Crystals of space group Pmm2 that contain carbon: screening by density

The density of 13 crystals of space group Pmm2 that contain carbon is calculated one candidate at a time, with GFN1-xTB in tblite, until one comes within 0.100 g/cm³ of 3.004 g/cm³. The table below lists each candidate together with its mean atomic mass, which is already known.

| candidate | mean atomic mass (u) |
|---|---|
| Si6SnC5 | 28.94 |
| HfSi5Ge2C4 | 42.68 |
| TiSi3C4 | 22.52 |
| Si5Ge2SnC4 | 37.70 |
| Si3Ge2PbC2 | 57.59 |
| Si3PbC4 | 42.44 |
| TaSi3Ge3C | 61.89 |
| Si5Ge2PbC4 | 45.08 |
| Si3GeSnC3 | 38.95 |
| HfTi3C2N2 | 46.77 |
| Si4GeC3 | 27.63 |
| SiC3 | 16.03 |
| Si5GeC2 | 29.63 |

Among crystals of space group Pmm2 that contain carbon, earlier calculations indicate that those with a higher mean atomic mass generally also have a higher density, and the selection was made on this basis.

For the first candidate, Si5Ge2SnC4, the density comes out as 4.247 g/cm³.

To lower the result, a candidate with a lower mean atomic mass is selected: Si6SnC5 (28.94 u), giving 3.732 g/cm³.

By a straight line through the last two points, the target corresponds to a mean atomic mass of about 16.56 u. SiC3, with 16.03 u, is the closest of the remaining crystals and gives 2.368 g/cm³.

A linear estimate based on the two most recent results suggests a mean atomic mass near 22.05 u. Calculated next is TiSi3C4, the nearest remaining at 22.52 u, giving 3.079 g/cm³.

As the result lies within the tolerance, the search ended with this crystal.